The band gap of MgZn2S3 (Cc) should come to 2.46 eV, within 0.01 eV. Runs with PBEsol in CP2K 2026.2 search for the shear strain between [001] and [010] that gives it. Before these calculations, the crystal structures had been relaxed with LDA. Calculations can be done at 0, +1.8, +3.6 and +5.4 % and at no other settings.

A first run at +1.8 % yields 2.42 eV.

The result is too low. To find the direction, a second run is made at +3.6 %, which gives 2.36 eV.

A straight line through the last two runs reaches the target at about +0.6 %. The nearest available setting, 0 %, gives 2.46 eV.

That is close enough to the target of 2.46 eV, and the search stops after three runs.